The aim was a volume per atom of 22.10 Å³ for Mo3Sb7 (Im-3m), within 0.01 Å³, by adjusting the strain along [001] under uniaxial stress. All runs were r2SCAN calculations in VASP. I should mention that I'm limited to -2, -1, 0, +1 and +2 %, and runs at any other setting aren't possible.

The first run, at 0 %, gave 22.26 Å³. So far the value had come out too high. As stretching a crystal usually gives it more volume, the sensible next step was -1 %, and that run gave 22.18 Å³. Drawing a straight line through the last two results gives about -2.0 % for the target. The closest setting I could use was -2 %, and there the result was 22.10 Å³. That falls within the tolerance, so no further runs were needed.